### Looking through crystals that contain chlorine for the required minimum direct gap

The task is to find, among 8 crystals that contain chlorine, a crystal whose minimum direct gap is 4.10 eV to within 0.20 eV. Each candidate is calculated separately using VASP 6.6.1 with PBE+D3. I did not relax the structures in this step. They come from an earlier relaxation with PBE+D3(BJ).

For every candidate I already have the mean atomic mass, given in this table.

| candidate | structure | mean atomic mass (u) |
|---|---|---|
| NaAuICl | Pmm2 | 95.58 |
| LiAuICl | Pmm2 | 91.56 |
| MgCdCl4 | C2/m | 46.42 |
| AlCl3 | C2/m | 33.33 |
| CuAuICl | Pmm2 | 105.72 |
| Mg2ZnCl6 | C2/m | 36.30 |
| Bi4BrCl3O4 | Amm2 | 90.51 |
| CuBiSCl2 | Cmcm | 75.10 |

For crystals that contain chlorine, the minimum direct gap is mostly smaller where the mean atomic mass is higher, according to earlier results. This guided my choice.

The first calculation, for AlCl3, gives 5.18 eV.

Above target, so the next candidate is MgCdCl4, with a higher mean atomic mass of 46.42 u. It gives 4.10 eV.

With this result, I have found the crystal I was looking for, after two runs.